We look for the share of Si replaced by Sn that gives Si (diamond) a Young's modulus of 70.63 GPa, within 5.00 GPa, using MACE-MPA-0 calculations in MACE 0.3.16. The settings that can be run are 0, 12.5, 50, 75 and 100 %, and nothing in between.

Starting at 75 %, the result is 38.32 GPa. This is too low, and a single run does not show which way to go, so a second run is made at 12.5 %. It gives 102.16 GPa.

A straight line through the last two runs reaches the target at about 43 %. The nearest available setting is 50 %, which gives 69.68 GPa. This result lies within the tolerance, and the search ends here.